Goal: a minimum direct gap of 5.7 eV, within 0.2 eV. Candidates: 14 crystals that contain oxygen. Method: revTPSS in VASP, one candidate per run. The crystal structures were relaxed beforehand with a different method, PBEsol. Known values of the mean atomic mass for all candidates:

```
candidate	structure	mean atomic mass (u)
BaMgSO	R3m	52.4
Li8HfO6	R-3	22.0
ScTaPb2O6	Pmm2	73.6
La2ScAlO6	R-3	44.6
Ga2SiGeO7	Cm	32.0
LaSc2AlO6	R3	35.2
SiO2	rutile	20.0
GeO2	rutile	34.9
SnO2	rutile	50.2
TaAlO4	Pbcn	45.3
Mg2ZrHfO6	I4/m	41.4
MgTa2O6	P4_2/mnm	53.6
NaLiBi2O6	R32	54.4
Ba2CuBrO2	R-3m	75.0
```

For crystals that contain oxygen, those with a higher mean atomic mass mostly have a smaller minimum direct gap. This guides the choice.

The calculation for Ga2SiGeO7 comes first. It gives a minimum direct gap of 2.9 eV. Too low. Next is SiO2, whose mean atomic mass is lower (20.0 u). The result is 5.6 eV. The result meets 5.7 eV. This is the crystal we sought, found after two runs.